Goal: find, among 10 crystals of space group C2/m, a crystal with a volume per atom of 20.86 Å³, within 0.50 Å³. We run LDA in CP2K on one candidate at a time.

We already have the mean atomic mass for every candidate, listed below.

```
candidate   mean atomic mass (u)
ScInCu2O4                   43.9
Y2GeI2                     100.8
V2SeS                       53.2
ZrTiO4                      33.8
Sb2AsPF                     73.7
Ga3Tl5                     153.9
Al3Ni                       34.9
Cd2Sn3O8                    54.5
Sc2AlGaN4                   30.3
ScIn3Cu4O8                  48.2
```

Earlier results for crystals of space group C2/m show that those with a higher mean atomic mass mostly have a larger volume per atom. We can use that to guide the choice. First up is ScIn3Cu4O8: 13.16 Å³. Too low. Next is Y2GeI2, whose mean atomic mass is higher at 100.8 u, and it gives 30.31 Å³. A linear estimate from the last two runs points to a mean atomic mass of around 71.8 u. So next is Sb2AsPF, at 73.7 u, and the result is 21.20 Å³. So the search stops here: this crystal is the one, found after three runs.